## Selecting from crystals that contain selenium by Debye temperature

This search identifies, among 10 crystals that contain selenium, a crystal whose Debye temperature equals 159.1 K within 4.0 K, calculating one candidate at a time (PBE, VASP 6.6.1). Each candidate's mean atomic mass is available beforehand:

\begin{tabular}{lrr}
\hline
candidate & structure & mean atomic mass (u) \\
\hline
Sn2SeS & R-3m & 87.1 \\
NaSbSeS & R3m & 63.9 \\
MgCd4Se5 & R3m & 86.9 \\
Cd4Te2SeS & Pmm2 & 102.0 \\
Hg4SeS3 & P3m1 & 122.2 \\
AlAuSe2 & P6\_3/mmc & 95.5 \\
SnPb2SeS2 & Cm & 112.7 \\
Ba4SeO3 & Pm-3m & 84.5 \\
MgHgTeSe & Pmm2 & 107.9 \\
In2CdSe4 & spinel & 94.0 \\
\hline
\end{tabular}

The choice is guided by earlier results for crystals that contain selenium: those with a higher mean atomic mass mostly have a lower Debye temperature. The calculation begins with Ba4SeO3 and yields 264.3 K. The value is too high. Hg4SeS3, with a higher mean atomic mass (122.2 u), gives 157.3 K. With this result, the crystal matching 159.1 K is found.